Calculations with MS2 in GPAW, carried out for one candidate at a time, are used to find which of 8 sheets that contain selenium has an ionisation energy of 5.5 eV within 0.1 eV. The crystal structures were relaxed beforehand with rev-vdW-DF2. The band gap of every candidate is known from earlier calculations and is given in the following table.

```
candidate          form  band gap (eV)
WSe2           2 layers           1.45
Ge2SeS     single layer           1.44
Ge2TeSe    single layer           0.62
GeSnSe2    single layer           0.84
Pb2TeSe    single layer           0.92
MoSe2      single layer           1.50
Sn2TeSe    single layer           0.38
SnSe           3 layers           0.81
```

For sheets that contain selenium, previous results show a higher ionisation energy in most cases where the band gap is larger. This relation directs the search. The initial calculation, for Pb2TeSe, yields 4.4 eV. Since the result is too low, MoSe2 is chosen next for its larger band gap (1.50 eV). Its calculation yields 5.5 eV. The result matches the target of 5.5 eV within the tolerance, so this is the crystal that was looked for.